Search over 12 crystals of space group I-4 for a band gap of 2.517 eV, within 0.100 eV. Method: LDA. Program: FLEUR MaX-R8.1. One candidate per run. The calculations use structures relaxed beforehand with PBE.

The table lists the mean atomic mass of all candidates, known beforehand.

\begin{tabular}{lr}
\hline
candidate & mean atomic mass (u) \\
\hline
SiGeO4 & 27.45 \\
BaSrZrHfO6 & 59.07 \\
Zn4TeSe2S & 72.39 \\
Al2CuAgS4 & 44.20 \\
ZnAl2Se4 & 62.18 \\
ScAl2InN4 & 33.72 \\
SnCO4 & 32.45 \\
GaInCu2Se4 & 78.44 \\
AlGaAg2Te4 & 102.86 \\
BeCdSi2P4 & 37.69 \\
In2CuAgSe4 & 89.62 \\
GaInCu2S4 & 54.98 \\
\hline
\end{tabular}

For crystals of space group I-4, earlier results indicate that the band gap is mostly smaller where the mean atomic mass is higher. The search uses this to decide which candidate to try.

Starting with ZnAl2Se4 gives a band gap of 1.921 eV.

The result is below the target. GaInCu2S4 has a lower mean atomic mass (54.98 u) and is tried next. It gives 0.182 eV.

The rule of thumb fails for GaInCu2S4. Its result lies further from the target. Other things than the mean atomic mass matter too. Search continues. Since the value falls short, we look for a lower mean atomic mass and choose SiGeO4, with 27.45 u. Its result is 4.465 eV.

A straight line through the last two results puts the target at a mean atomic mass of about 39.97 u. Of the candidates left, BeCdSi2P4 comes nearest, with 37.69 u. It gives 1.264 eV.

Linear estimate: a mean atomic mass of about 33.68 u. Nearest remaining candidate: ScAl2InN4, with 33.72 u. Result: 2.420 eV.

This is the crystal searched for. The search ends.